# The biaxial strain in the (001) plane at which Si2Ge3SnN8 (Pm) reaches a target mean nearest-neighbour distance

The aim is to find the biaxial strain in the (001) plane at which the mean nearest-neighbour distance of Si2Ge3SnN8 (Pm) reaches 1.8031 Å, to within 0.0007 Å. This is determined from calculations with PBEsol in VASP 6.6.1. Calculations are available only at 0, +1, +2 and +3 %.

The search begins at 0 %, which gives 1.7989 Å. At this stage the result is too low. It is known that stretching a crystal usually moves its atoms apart, so the search moved to +1 %, which gave 1.8036 Å. This meets the target within the tolerance, so the search is complete after two runs. By interpolation, a value of exactly 1.8031 Å corresponds to about +0.89 %.